Using SevenNet with SevenNet-0, I determine which of 10 crystals of space group Pmn2_1 that contain germanium has a transverse speed of sound of 1.718 km/s, to within 0.040 km/s, by calculating one candidate after another.

Earlier calculations give the following volume per atom for the candidates.

```
candidate	volume per atom (Å³)
CoRuSiGe	13.48
CoPtSiGe	14.24
Ti2Co2SiGe	13.41
CoAg2GeSe4	24.68
Ti2Pd2SiGe	15.41
Pd2SiGe	15.70
IrRuSiGe	14.68
PtRuSiGe	15.19
Ni2SiGe	12.90
Ti2Pt2SiGe	15.50
```

Guide for the search: among crystals of space group Pmn2_1 that contain germanium, earlier results show that a larger volume per atom mostly comes with a lower transverse speed of sound.

I begin with IrRuSiGe and obtain a transverse speed of sound of 2.052 km/s.

The value is above the target. I move to Pd2SiGe, whose volume per atom is larger (15.70 Å³), and obtain 1.736 km/s.

At 1.736 km/s, Pd2SiGe meets the target of 1.718 km/s. I needed two runs.